The aim is to find the strain along the line at right angles to a shortest lattice vector under uniaxial stress at which InB2N3 (single layer) has a band gap of 3.06 eV, to within 0.01 eV. I use PBE in CP2K 2026.2. The settings I can compute are limited to 0, +0.75, +1.5 and +3 %.

At 0 %, the result is 3.22 eV.

My first run used the setting at one end of the range, and its result came out too high. That leaves only settings on one side, so I ran +0.75 % next, which gives 3.18 eV.

Fitting a straight line to the last two runs, I expect the target near +3.00 %. The run at +3 %, the nearest option, gives 3.06 eV.

The value is close enough to 3.06 eV, so I end the search after three runs.